Using PET-OMat-S in UPET, we calculate the formation energy of 15 crystals that contain aluminium one at a time until one comes to -1.1716 eV/atom, within 0.0400 eV/atom. Before starting, we gather the mean nearest-neighbour distances of the candidates from earlier calculations, as shown in the table below.

| candidate | mean nearest-neighbour distance (Å) |
|---|---|
| YScAlGaN4 (Pm) | 1.988 |
| AlGa3SbAsP2 (Pmm2) | 2.454 |
| CaLiAlSb2 (Pmmm) | 2.904 |
| Al8CoCuPtRh (Cmmm) | 2.497 |
| Al3GaIn2As6 (Cm) | 2.509 |
| Al2GaInSb4 (Pm) | 2.714 |
| Al4CoCu (P4/mmm) | 2.453 |
| Al4CuRh (I422) | 2.569 |
| Al5Sb3AsP (Cm) | 2.516 |
| Al3GaNi4 (P4/mmm) | 2.499 |
| AlAg (P4/nmm) | 2.732 |
| Zr3HfAl4N8 (P-3m1) | 2.144 |
| GaAlAs2 (Ima2) | 2.484 |
| Al3Ni (C2/m) | 2.590 |
| TaAl3 (I4/mmm) | 2.733 |

Among crystals that contain aluminium, a larger mean nearest-neighbour distance has mostly gone together with a higher formation energy in earlier results. This helps us decide which candidate to try.

1. The first candidate is YScAlGaN4, and its formation energy comes out as -1.2331 eV/atom.
2. To bring the result up, we choose Zr3HfAl4N8, whose mean nearest-neighbour distance is larger at 2.144 Å. The calculation gives -1.1990 eV/atom.

With this result inside the tolerance, the search has found its crystal after two runs.